Which biaxial strain in the (001) plane gives CdPb3S4 (Pmmm) a volume per atom of 25.704 Å³? We accept results within 0.050 Å³. The calculations use VASP 6.6.1 with r2SCAN. The choice is limited to -1, 0, +1 and +2 %. A run at a setting in between is not possible.

At 0 %, the first run gives 25.080 Å³. The last run gives a value that is too low. The next setting follows from the fact that stretching a crystal usually gives it more volume. It is +2 %, and it gives 25.702 Å³. It is within the tolerance. So two runs were enough to reach the target.